The aim is to find the strain along [001] under uniaxial stress at which SnO2 (I4/m) has a minimum direct gap of 1.56 eV, to within 0.01 eV. Each run uses vdW-DF-cx in SIESTA. Results can be obtained at -1.6, -0.8, 0, +0.8 and +1.6 %, but not at intermediate settings.

At −1.6 %, the starting point, the result is 1.68 eV. A value too high at the extreme setting leaves settings on one side only. Of these, 0 % comes next. Its result is 1.58 eV.

The direction was right and the step too short. At +1.6 %, further on, the value is 1.48 eV. Between 0 % and +1.6 % the value crosses the target. A run at +0.8 %, within that interval, gives 1.53 eV. The target of 1.56 eV falls between the results of the neighbouring settings 0 % and +0.8 %. Both results lie outside the tolerance, so no setting is found. Of the two, 0 % comes closest, with 1.58 eV. Interpolating linearly gives about +0.32 %.